Which of 12 crystals of space group R-3m has a shear modulus of 93 GPa, within 5 GPa? We calculated the shear modulus with PET-MAD-S 1.6 in UPET, one candidate at a time.

For each candidate, the volume per atom is already available from earlier calculations and is given in the table below.

```json
[
  {"candidate": "ScGaP2", "volume per atom (Å³)": 17.982},
  {"candidate": "TiNbSi2", "volume per atom (Å³)": 16.442},
  {"candidate": "Ta2Nb2MoC5", "volume per atom (Å³)": 11.051},
  {"candidate": "InSb", "volume per atom (Å³)": 28.080},
  {"candidate": "ScGaSb2", "volume per atom (Å³)": 24.909},
  {"candidate": "CdPbTe2", "volume per atom (Å³)": 31.453},
  {"candidate": "InAgCl2", "volume per atom (Å³)": 25.962},
  {"candidate": "Pd3Pb2As", "volume per atom (Å³)": 19.395},
  {"candidate": "SiSn", "volume per atom (Å³)": 27.261},
  {"candidate": "ZrAlN2", "volume per atom (Å³)": 10.268},
  {"candidate": "Sc4AlN5", "volume per atom (Å³)": 10.649},
  {"candidate": "HfNb3N4", "volume per atom (Å³)": 11.012}
]
```

For crystals of space group R-3m, earlier results indicate that the shear modulus is mostly lower where the volume per atom is larger. The search made use of this relation.

The search started with ZrAlN2, whose shear modulus comes out as 146 GPa. Since the result is too high, TiNbSi2, whose volume per atom is larger at 16.442 Å³, was calculated next, giving 53 GPa. The value lies below the target. The next candidate, HfNb3N4, has a smaller volume per atom of 11.012 Å³ and gives 90 GPa. This crystal thus satisfies the target of 93 GPa within the tolerance and is the one sought.